## Screening sheets that contain oxygen by effective electron mass

We look for a crystal with an effective electron mass of 0.34 mₑ, within 0.03 mₑ. There are 11 sheets that contain oxygen to choose from. Each candidate is calculated on its own, with PBE+D3(BJ) in Quantum ESPRESSO 7.5. Earlier calculations give the minimum direct gap of each candidate. The table lists them.

| candidate | form | minimum direct gap (eV) |
|---|---|---|
| Bi2S2O | single layer | 1.0 |
| Ge2CO2 | 5 layers | 1.5 |
| InClO | 2 layers | 2.8 |
| Mg4H2O5 | 2 layers | 2.6 |
| Sb2IBrO2 | single layer | 1.9 |
| LiIO4 | 2 layers | 2.0 |
| MgH2O2 | single layer | 3.3 |
| LaIO | 2 layers | 3.3 |
| InBrO | 2 layers | 2.2 |
| SrH4O3 | 2 layers | 4.2 |
| PbO | 3 layers | 2.4 |

Earlier results for sheets that contain oxygen show a pattern. Those with a larger minimum direct gap mostly have a larger effective electron mass. This guides our choice.

The search begins with LaIO, which gives 0.59 mₑ.

This is too high. So we pick a crystal with a smaller minimum direct gap: PbO, with 2.4 eV. It gives 0.32 mₑ.

So this crystal is the one we wanted. We stop.